**Screening crystals of space group P-4m2 for a set bulk modulus**

We have 9 crystals of space group P-4m2 and want one with a bulk modulus of 59 GPa, give or take 4 GPa. Each candidate gets its own PBE+D3 calculation in CP2K 2026.2. The table below shows the formation energy of every candidate, taken from earlier calculations.

| candidate | formation energy (eV/atom) |
|---|---|
| Al2SbAs | −0.303 |
| ZnSnN2 | 0.007 |
| CdSnN2 | 0.238 |
| GaInAs2 | −0.293 |
| In2SbP | −0.152 |
| In2SbAs | −0.174 |
| CdHgBr4 | −0.854 |
| CdHgI4 | −0.718 |
| SiGeSn2 | 0.117 |

For crystals of space group P-4m2, earlier results link the two properties: where the formation energy is higher, the bulk modulus is mostly higher too. That pattern steers the search. We begin with CdHgBr4, which gives 15 GPa. To raise the value, we try Al2SbAs, with a formation energy of −0.303 eV/atom, which is higher. It returns 59 GPa. That matches the target of 59 GPa, and the search ends after two runs.